Using SevenNet with SevenNet-0+D3(BJ), the search determines the biaxial strain in the (0001) plane at which the mean nearest-neighbour distance of TiSnS4 (P-3m1) equals 2.5011 Å, within a tolerance of 0.0010 Å. Calculations are limited to a fixed set of settings, namely -1.6, -0.8, 0, +0.8 and +1.6 %.

Starting at −1.6 %, the workflow obtains 2.4833 Å.

The value obtained so far is too low. Because stretching a crystal usually moves its atoms apart, the search moves to 0 %, which gives 2.4953 Å.

A linear estimate based on the last two runs gives about +0.77 %, and the run at the nearest available setting, +0.8 %, results in 2.5015 Å.

This result lies within the tolerance around the target of 2.5011 Å, so the search stops here after three runs.